The task is to find the strain along [1-100] under uniaxial stress at which HfPtSnSe6 (P3m1) has a mean nearest-neighbour distance of 2.6283 Å, within 0.0002 Å. I use LDA calculations in SIESTA 5.4.2 for it. Keep in mind that the setup allows -1, 0, +1 and +2 % and nothing else.

At 0 %, the first run comes out at 2.6277 Å.

The value so far is too low. Since stretching a crystal usually moves its atoms apart, I move to +1 %, which gives 2.6283 Å.

That result is close enough to 2.6283 Å, and the search ends after two runs.